Screening crystals that contain zinc for a specified cohesive energy

The target is a cohesive energy of 2.437 eV/atom, within 0.060 eV/atom, among 12 crystals that contain zinc. Calculations with Hartree-Fock in VASP 6.6.1 were done for one candidate at a time. The crystal structures had already been relaxed with HSE06 before these calculations were done. The mean atomic mass of each candidate is already known and is listed in the table below.

| candidate | structure | mean atomic mass (u) |
|---|---|---|
| ZnO | wurtzite | 41 |
| ZnSiP2 | P-4m2 | 39 |
| ZnGeP2 | P-4m2 | 50 |
| ZnS | wurtzite | 49 |
| MgZnC2N4 | P2/m | 21 |
| MgZnO2 | P3m1 | 30 |
| ZnAlAsSe | R3m | 62 |
| ZnCN2 | R-3m | 26 |
| ZnAlSbSe | R3m | 73 |
| ZnInAsTe | R3m | 96 |
| ZnInPTe | R3m | 85 |
| MgZnS2 | P3m1 | 38 |

For crystals that contain zinc, earlier results suggest that a higher mean atomic mass usually goes with a lower cohesive energy. This trend helped to decide which candidate to try next. The first candidate is ZnInPTe, and its cohesive energy comes out as 1.537 eV/atom. As this is too low, a crystal with a lower mean atomic mass was needed, and ZnS, at 49 u, gives 2.043 eV/atom. The last two results give a linear estimate of about 21 u for the mean atomic mass. Among those left, MgZnC2N4 comes nearest at 21 u, and its result is 3.040 eV/atom. A linear estimate based on the last two results suggests a mean atomic mass of about 38 u. Of the remaining crystals, MgZnS2 (38 u) lies nearest to this, and its result is 2.470 eV/atom. The result is within the tolerance of the target, which means this is the crystal being looked for. The search took four runs.